Screening crystals that contain oxygen for a given minimum direct gap

This section searches 14 crystals that contain oxygen for one with a minimum direct gap of 1.2 eV within 0.2 eV. Each candidate's minimum direct gap is calculated in turn with G0W0@PBEsol, using VASP 6.6.1. Structural relaxation was carried out separately, with rev-vdW-DF2, before the present calculations were run.

The table below lists the known mean atomic mass of each candidate.

```
candidate         mean atomic mass (u)
LiPO3 (R3m)                         17
GePbO2 (P4mm)                       78
GeSnO2 (P4mm)                       56
NaPO3 (R3m)                         20
BaSn3O4 (Cm)                        70
Ga2Ge2O5 (P-3m1)                    41
In2Ge2O5 (P-3m1)                    51
MoO3 (P2_1/m)                       36
CdSnO2 (Cm)                         66
ZnGeSn2O4 (Cm)                      55
ZrGeO4 (P-4m2)                      38
TiGeO4 (P-4m2)                      31
MgCdO2 (P4/nmm)                     42
CdSn3O4 (Cm)                        67
```

Among crystals that contain oxygen, a higher mean atomic mass has mostly gone with a smaller minimum direct gap in earlier results. This trend is used to choose which candidate to try. A first calculation, for GeSnO2, returns 2.7 eV. With the value above the target, a candidate with a higher mean atomic mass is needed, and BaSn3O4 (70 u) gives 1.2 eV. This crystal is therefore the one being looked for.